Searching crystals of two elements for a given elastic constant C44

The target is an elastic constant C44 of 59.68 GPa, with a tolerance of 5.00 GPa, among 10 crystals of two elements. Each candidate is calculated separately with PBEsol in VASP 6.6.1. Earlier calculations already provide the volume per atom of all candidates:

\begin{tabular}{lrr}
\hline
candidate & structure & volume per atom (Å³) \\
\hline
TiGe & rock salt & 16.891 \\
Ge3Sn & P-4m2 & 25.647 \\
LaPd3 & Cu3Au type & 17.872 \\
TaZn3 & Cu3Au type & 14.493 \\
TaRe2 & I4/mmm & 15.544 \\
Al2Ru & I4/mmm & 13.679 \\
LiAu & CsCl type & 14.377 \\
BaRh2 & cubic Laves & 19.484 \\
ZrAu2 & I4/mmm & 18.240 \\
NiCu3 & Cu3Au type & 11.052 \\
\hline
\end{tabular}

In earlier results for crystals of two elements, the volume per atom and the elastic constant C44 mostly move in opposite directions. A larger volume per atom therefore points to a lower elastic constant C44, and that guides the choice.

For TaZn3, the first candidate, the result is 103.37 GPa.

To bring the value down, the next candidate has a larger volume per atom: LaPd3 (17.872 Å³). The result is 58.68 GPa.

This is close enough to 59.68 GPa, and the search ends here after two runs.